The question in this part is which of 11 crystals that contain tin has a mean nearest-neighbour distance of 2.81 Å, within 0.02 Å, where the mean nearest-neighbour distance is calculated for one candidate at a time with MS0 in VASP. The table below lists the known mean atomic mass of all the candidates.

```
candidate          mean atomic mass (u)
Na2ZnSnSe3S (Cm)                  62.38
SiSnPb2As4 (I-4)                 107.61
InAu2Sn (P-6m2)                  156.87
Si5GeSn2 (Cmm2)                   56.31
AuSn (NiAs type)                 157.84
Si5Sn2Pb (Cmm2)                   73.13
Si5Sn2C (Cmm2)                    48.73
TiSnO4 (I-4m2)                    38.43
SiSnPb2P4 (I-4)                   85.64
SnS2 (I-42d)                      60.94
NaBeAgSnSe4 (I-4)                 71.81
```

For crystals that contain tin, earlier results indicate that a higher mean atomic mass usually goes together with a larger mean nearest-neighbour distance. This helped in deciding which candidate to try.

I started with SiSnPb2As4, and its mean nearest-neighbour distance comes out as 2.54 Å. This is too low, so the next candidate should have a higher mean atomic mass: InAu2Sn, with a mean atomic mass of 156.87 u, which gives 2.79 Å. InAu2Sn meets the target with 2.79 Å, so the search ends after two runs.